At what biaxial strain in the (0001) plane does NbAl10W (P312) reach an in-plane stress of 3.009 GPa, to within 0.400 GPa? I run PBE calculations in VASP to answer that. The available runs cover -1.5, -0.75, +0.75 and +1.5 %, with nothing in between.

Starting at −1.5 %, I get a value of −4.094 GPa. So far the value comes out too low. I choose −0.75 % next because more stretching needs more tensile stress, and it gives −1.945 GPa. Going by a straight line through the last two points, the target lies at about +0.98 %. So I take +0.75 %, the nearest setting, which gives 1.712 GPa. Drawing a straight line through the last two results, I expect the target near +1.28 %. I run the nearest available setting, +1.5 %, and get 3.207 GPa. That result is close enough to 3.009 GPa, and the search ends after four runs.